The question is which of 8 point defects in crystals that contain copper has a change in volume per atom of −0.513 %, within 0.100 %. The change in volume per atom is calculated with AM05 in SIESTA 5.4.2, one candidate at a time. For each candidate, the distance to the site's neighbours was calculated earlier. The table below collects these values.

```
candidate,crystal structure,defect,mean distance to neighbours (Å)
Na3CuO2,Ibam,"Cd-doped, cell of 24 atoms",2.3709
Cu2O,Pn-3m,"F-doped, cell of 24 atoms",1.9887
Cu2ZnSnS4,I-4,"Y-doped, cell of 32 atoms",2.5721
LiCuAu,Imma,12.5% Al,3.0246
Al2Cu,CdI2 type,5.56% Zn,2.7221
Sr2CuO4,I4/mmm,"N-doped, cell of 35 atoms",1.8315
CuSnPF,P4/mmm,25% Ag,2.4017
CuInS2,I-42d,25% Pt,2.3541
```

The choice of candidates relies on earlier results for point defects in crystals that contain copper. There, the change in volume per atom mostly falls as the distance to the site's neighbours rises. Those with a larger distance to the site's neighbours mostly have a smaller change in volume per atom. CuSnPF with 25% Ag is calculated first. It gives 1.698 %. The last result is too high. A crystal with a larger distance to the site's neighbours is next. This is LiCuAu with 12.5% Al, with a distance to the site's neighbours of 3.0246 Å. It gives −0.527 %. The tolerance is met. This crystal is the result of the search.